For PbSe (rock salt), the share of Pb replaced by Cd is varied until the volume per atom comes within 0.30 Å³ of 27.00 Å³. All runs use HSE06 in the unnamed plane-wave code. Only 0, 25, 50, 75 and 100 % can be used as settings.

The search starts at 25 %. The result there is 27.88 Å³. Too high. A single run cannot show the direction, so 0 % is tried next. It gives 29.38 Å³. A straight line through the last two runs reaches the target at about 40 %. The nearest available setting is 50 %. It gives 26.28 Å³. 25 % and 50 % are neighbouring settings. The target of 27.00 Å³ lies between their results. Neither result is within the tolerance. The closer one is 50 %, with 26.28 Å³. A straight line between the two results reaches 27.00 Å³ at about 39 %.